The aim here is to find the share of Nb replaced by Ta at which Nb2CS2 (single layer) has a lattice parameter a of 3.246 Å, to within 0.001 Å. The runs were done with PBEsol in GPAW 26.7.0. Bear in mind that we can only look at 0, 25, 50, 75 and 100 %, since those are the settings for which runs can be done here.

At 0 %, the starting point, the result is 3.238 Å. The first run sat at one end of the available settings and its value came out too low. That leaves only the settings on one side, so the next run uses 50 %, which gives 3.243 Å. A straight-line estimate through the last two runs lands at about 80 %. Since 75 % is the nearest available setting, that was run next, giving 3.246 Å. This is within the tolerance of the target, so the search stops here after three runs.